# Determination of the strain along [001] under uniaxial stress at which Ba3SrZr2O8 (Amm2) attains a target minimum direct gap

The question addressed was at which strain along [001] under uniaxial stress the minimum direct gap of Ba3SrZr2O8 (Amm2) attains 4.13 eV, within 0.01 eV. It was answered by mBJ calculations performed with VASP. The crystal structures had been relaxed beforehand with r2SCAN. Calculations can be performed only at the following settings: -1.5, 0, +1.5 and +3 %.

At 0 %, a value of 4.08 eV was obtained in the first run. With the value below the target and only one run available, a second point was required. At +1.5 %, 4.11 eV was obtained.

The last two results, joined by a straight line, place the target at about +2.5 %. At +3 %, the nearest setting available, 4.14 eV was obtained. The tolerance is met, and the search is concluded with three runs in total.